We are given 10 crystals of space group P4/mmm and need one with an effective electron mass of 0.215 mₑ, to within 0.010 mₑ. Candidates are calculated one by one using MS2 in VASP. From earlier calculations we already have the minimum direct gap for every candidate:

| candidate | minimum direct gap (eV) |
|---|---|
| CaGeSn2O6 | 2.716 |
| BaSrHf2O6 | 4.180 |
| SrCaHf2O6 | 4.343 |
| BaSn2PbO6 | 2.419 |
| CaSn2PbO6 | 3.133 |
| ScInN2 | 1.030 |
| SrHf2PbO6 | 3.419 |
| BaCaSn2O6 | 2.455 |
| SrCaSn2O6 | 2.891 |
| MgZnO2 | 3.094 |

Earlier results for crystals of space group P4/mmm show that those with a larger minimum direct gap mostly have a larger effective electron mass. This guides the choice of the next candidate. Starting with SrCaHf2O6, the calculation gives an effective electron mass of 0.482 mₑ. To bring the result down, the search picks a crystal with a smaller minimum direct gap: MgZnO2 (3.094 eV). It gives 0.234 mₑ. The last two results, joined by a straight line, point to a minimum direct gap of about 2.998 eV. Nearest among those left is SrCaSn2O6 (2.891 eV), which yields 0.218 mₑ. Here we have found the crystal in question, and no further run is needed.